Sought: the biaxial strain in the (100) plane that brings the volume per atom of Ga2In2AsN3 (Pmm2) to 16.04 Å³, within 0.01 Å³. Each run uses PBEsol in VASP. The available settings are 0, +0.5, +1 and +1.5 %. No other setting can be run.

A first run at 0 % yields 15.78 Å³. It is known that stretching a crystal usually gives it more volume. Because the current value is too low, the next run used +1 % and obtained 15.96 Å³.

Drawing a straight line through the last two results puts the target near +1.44 %. The run at +1.5 %, the nearest setting, gives 16.04 Å³. This is within the tolerance. The search is complete after three runs.